The aim is to find, among 13 crystals that contain gallium, one with a mean nearest-neighbour distance of 2.488 Å, within a tolerance of 0.020 Å. The calculations use r2SCAN+D3(BJ) in VASP and are done one candidate at a time.

The mean atomic mass of each candidate is already known and is listed below.

```
candidate	structure	mean atomic mass (u)
GaInSeS	P-6m2	73.89
GaInTeSe2	P3m1	94.02
GaSe	rock salt	74.35
Ga2In2AsP3	Pm	67.12
GaS	P-6m2	50.89
GaSb	I-4m2	95.74
GaSb3Te2S4	Cm	81.84
GaAuTeSe	R3m	118.32
AlGa2InSb4	R3m	96.04
AlGa2Tl3TeSe5	Cm	108.50
Ga3AlN4	P-4m2	36.52
Ga7InSe8	Cm	77.17
GaTlS2	P3m1	84.56
```

Earlier results for crystals that contain gallium show that those with a higher mean atomic mass mostly have a larger mean nearest-neighbour distance. This guides the choice of the next candidate. For the first candidate, GaS, the mean nearest-neighbour distance comes out as 2.325 Å. Since the value falls short of the target, Ga2In2AsP3 was taken next because of its higher mean atomic mass of 67.12 u. The result is 2.424 Å. A linear estimate from the last two results points to a mean atomic mass of about 77.61 u. The closest candidate left is Ga7InSe8, at 77.17 u. It gives 2.457 Å. Drawing a straight line through the last two results, we expect the target near a mean atomic mass of 86.61 u. GaTlS2, with 84.56 u, is the nearest remaining candidate and gives 2.465 Å. From a linear estimate based on the last two results, the target should lie at a mean atomic mass of roughly 105.81 u. We take AlGa2Tl3TeSe5, whose mean atomic mass of 108.50 u is nearest, and get 2.507 Å. So this is the crystal that was looked for, and no further candidates need to be checked.